Which of 15 crystals that contain arsenic has a longitudinal speed of sound of 4.273 km/s, within 0.100 km/s? Calculations with PET-OMAD-S in UPET are run for one candidate at a time.

The starting point is the volume per atom of each candidate, taken from earlier calculations. The table lists them.

```
candidate,structure,volume per atom (Å³)
In3AgSbAsSe2,Pmm2,29.301
Ca2AsI,R-3m,29.785
InPd2As,Pmn2_1,17.408
Al5As2PN2,R3m,16.877
NaZnAs,P4/nmm,19.992
Nb2Fe2SbAs,P-4m2,16.059
Cd2Sn2As3P,C2,27.201
KSn2AsBr2,P-6m2,29.914
Al6Ga4In2As3P9,P1,21.718
Al2GaAs2P,I-4m2,21.985
AlB4As5,Imm2,15.210
Hg2BiSbAs2,Pc,26.741
CuAsS2,P3m1,17.661
Al2Ga2InSb4As,C2,28.585
Ag3AsS4,I-42m,21.873
```

In crystals that contain arsenic, the longitudinal speed of sound and the volume per atom have mostly varied in opposite directions in earlier results. The search relies on this tendency when choosing candidates.

1. The first candidate is Ag3AsS4. Its longitudinal speed of sound comes out as 3.979 km/s.
2. The target lies above this value. The next crystal should have a smaller volume per atom, and NaZnAs, at 19.992 Å³, is chosen. Its result is 3.934 km/s.
3. Contrary to the expected trend, NaZnAs takes the value further from the target. This shows that the volume per atom is not the only factor. The search continues. Since the result is too low, a candidate with a smaller volume per atom is chosen. InPd2As has a volume per atom of 17.408 Å³ and gives 4.211 km/s.

This is the crystal that was looked for. No further candidate needs to be examined.